Calculations with PBEsol in the unnamed code, made for one candidate at a time, are to find which of 10 crystals of space group C2 has a volume per atom of 11.531 Å³, within 0.600 Å³. The following table gives the known mean atomic mass of every candidate.

```json
[
  {"candidate": "Nb2Ag2N3F3", "mean atomic mass (u)": 50},
  {"candidate": "Li2Al2Te3Se", "mean atomic mass (u)": 66},
  {"candidate": "Ga2Cu2Te3S", "mean atomic mass (u)": 85},
  {"candidate": "Hf3TaSiGe", "mean atomic mass (u)": 136},
  {"candidate": "Al2Cu2Te3S", "mean atomic mass (u)": 74},
  {"candidate": "LuScGe2O7", "mean atomic mass (u)": 43},
  {"candidate": "ZrRuSi2Ge2", "mean atomic mass (u)": 66},
  {"candidate": "TiNbN2", "mean atomic mass (u)": 42},
  {"candidate": "Mg2Cd2HgTe3Se2", "mean atomic mass (u)": 101},
  {"candidate": "In2Cu2Te3S", "mean atomic mass (u)": 96}
]
```

Since earlier results for crystals of space group C2 mostly pair a higher mean atomic mass with a larger volume per atom, the candidates are chosen accordingly.

For Mg2Cd2HgTe3Se2, the first candidate, the calculated volume per atom is 31.242 Å³.

Too high a result calls for a lower mean atomic mass. The choice falls on TiNbN2, whose mean atomic mass is 42 u, and it gives 9.913 Å³.

By a linear estimate, a mean atomic mass of about 46 u should meet the target. Among the remaining crystals, LuScGe2O7 lies nearest with 43 u. Its result is 12.872 Å³.

After three runs, the search closes without a crystal of the required kind. The rule applied throughout, together with the values obtained, points to a mean atomic mass between 42 u and 43 u, yet no remaining candidate lies in that range. Of the computed crystals, LuScGe2O7 comes nearest, with 12.872 Å³.